# Mean nearest-neighbour distance of WTe2 (single layer) as a function of share of Te replaced by Se

The target is a mean nearest-neighbour distance of 2.6467 Å for WTe2 (single layer), to within 0.0100 Å. The setting varied is share of Te replaced by Se, and each run uses Stillinger-Weber in LAMMPS. Of all possible settings, only 0, 16.7, 66.7, 83.3 and 100 % are covered by calculations.

The first run, at 0 %, gives 2.7297 Å. Too high a value at the very first setting, which lies at one end of the range, leaves settings on one side only. Of these, 66.7 % is tried next and gives 2.5608 Å. On a straight line through the previous two results the target falls at about 33 %. Running at 16.7 %, the nearest setting, gives 2.6471 Å. That result meets the target of 2.6467 Å within the tolerance, so no further runs are needed.